## The biaxial strain in the (110) plane at which CsPbBr2Cl (P4/mmm) attains a specified minimum direct gap

This brief records a search for the biaxial strain in the (110) plane that brings the minimum direct gap of CsPbBr2Cl (P4/mmm) to 2.333 eV, to within 0.010 eV, using G0W0@PBE as implemented in ABINIT. The geometries were not optimised in these runs but taken from relaxations performed with LDA. Results can be obtained at -2, -1, 0, +1 and +2 %. Intermediate or additional settings are not available.

The search begins at 0 %, which gives 2.305 eV.
A second run is needed to find the direction, the first value being too low. It is made at -1 % and gives 2.174 eV.
The change moved away from the target. The next run is therefore made on the opposite side, at +2 %, and yields 2.373 eV.
The straight line through the previous two results meets the target at about +1.4 %. Taking the nearest available setting, +1 %, the value obtained is 2.340 eV.
The value is sufficiently close to the target of 2.333 eV, and the search is complete after four runs.

The runs described above are collected in the table that follows, ordered as they were performed.

```
strain (%)  minimum direct gap (eV)
0                             2.305
-1                            2.174
2                             2.373
1                             2.340
```